This section finds the strain along [100] under uniaxial stress that gives Al4Se3S3 (P2/m) a minimum direct gap of 0.55 eV, within 0.01 eV. All runs used PBE+D3(BJ) as implemented in VASP. Only -1.5, -0.75, 0, +0.75 and +1.5 % are available as settings for the runs.

The first run, at 0 %, gives 0.60 eV. Since the result is too high, we tried -1.5 % to see the trend. It gives 0.55 eV. This meets the target within the tolerance. The search required two runs.